Which share of Ni replaced by Pt gives NiCu (P4/mmm) the lattice parameter a we want

The question is at which share of Ni replaced by Pt the lattice parameter a of NiCu (P4/mmm) reaches 2.4354 Å, within 0.0030 Å. I answer it with LDA calculations in the unnamed code. The available runs cover 0, 6.25, 12.5 and 25 %, with nothing in between.

The first result, at 6.25 %, is 2.4496 Å. The value lies above the target. To find the direction, I add a run at 25 %, which gives 2.4959 Å.

The linear estimate from the last two runs puts the target at about 0.5 %. At 0 %, the closest setting I can use, the value is 2.4359 Å. That result is close enough to 2.4354 Å, and the search ends after three runs.